We searched 9 crystals of space group I-4m2 for one with a maximum zone-centre phonon frequency without LO shift of 550 cm⁻¹, to within 20 cm⁻¹. Candidates were calculated one after the other with PET-MAD-S 1.6 in UPET.

For all candidates, the mean atomic mass is already known. The values are given in the following table.

```
candidate   mean atomic mass (u)
TiCuAgRu                   80.09
HfSeSN2                    63.51
TiSiN                      29.99
GaSb2As2P                  82.34
GaSnSbS4                   62.63
Hg5TeS4                   125.88
Li2MgZrO4                  24.18
Mg2HgTe2Se                 97.23
Mg5TeS4                    37.74
```

The choice is guided by earlier results for crystals of space group I-4m2: those with a higher mean atomic mass mostly have a lower maximum zone-centre phonon frequency without LO shift.

1. For the first candidate, Mg5TeS4, the calculation yields a maximum zone-centre phonon frequency without LO shift of 395 cm⁻¹.
2. Too low a value calls for a lower mean atomic mass. The next candidate is Li2MgZrO4, at 24.18 u, and it gives 545 cm⁻¹.

This crystal therefore meets the requirement, and no further candidates need to be calculated.